## Finding the biaxial strain in the (0001) plane that gives Si3Ge5C2 (R3m) a chosen in-plane stress

At which biaxial strain in the (0001) plane does the in-plane stress of Si3Ge5C2 (R3m) come to 2.311 GPa? The tolerance is 0.400 GPa. To answer this, I ran MACE-MPA-0 calculations in MACE 0.3.16. The set of possible settings is -3, -1.5, +1.5 and +3 %, and no others can be run.

The first run, at −1.5 %, gives −2.350 GPa. So far the result is too low. Since more stretching needs more tensile stress, the next setting should be +1.5 %. The run with +1.5 % gives 2.324 GPa. The result matches 2.311 GPa within the tolerance. So the search stops after two runs. Interpolation between the runs suggests that 2.311 GPa is reached exactly at about +1.49 %.